An elastic constant C13 of 30.3 GPa, to within 4.0 GPa, is the aim of a search among 11 crystals of space group R3m. Candidates are calculated one at a time with PET-OMat-S in UPET 0.3.1.

Earlier calculations give the following values of the mean nearest-neighbour distance for the candidates.

<table>
<tr><th>candidate</th><th>mean nearest-neighbour distance (Å)</th></tr>
<tr><td>Zn2Cd3SeS4</td><td>2.482</td></tr>
<tr><td>MgMnTe2</td><td>2.760</td></tr>
<tr><td>Al3Ga4Sb7</td><td>2.692</td></tr>
<tr><td>Ga2In3As2P3</td><td>2.488</td></tr>
<tr><td>Al2Ni2Cu3</td><td>2.489</td></tr>
<tr><td>Al2NiAg</td><td>2.595</td></tr>
<tr><td>MgGeSeS</td><td>2.676</td></tr>
<tr><td>NiSnAs2</td><td>2.414</td></tr>
<tr><td>TaWSiC</td><td>2.279</td></tr>
<tr><td>Ta3NbCo8</td><td>2.505</td></tr>
<tr><td>Ga3InSb4</td><td>2.710</td></tr>
</table>

For crystals of space group R3m, a larger mean nearest-neighbour distance has mostly been found together with a lower elastic constant C13. The next candidate is chosen on this basis. As the first candidate, Ta3NbCo8 is calculated, and its elastic constant C13 comes out as 126.2 GPa. As the value is too high, MgMnTe2 is calculated next, its mean nearest-neighbour distance being larger at 2.760 Å. The result is 25.4 GPa. Linear estimation from the last two results gives a mean nearest-neighbour distance of about 2.748 Å. The nearest remaining candidate, Ga3InSb4 (2.710 Å), is calculated and gives 19.6 GPa. The value obtained for Ga3InSb4 does not follow the expected tendency and moves away from the target. The mean nearest-neighbour distance alone is thus not decisive, and the search proceeds. As the value is too low, MgGeSeS is calculated next, its mean nearest-neighbour distance being smaller at 2.676 Å. The result is 30.3 GPa. The target value of 30.3 GPa is reached with this crystal, after four runs in total.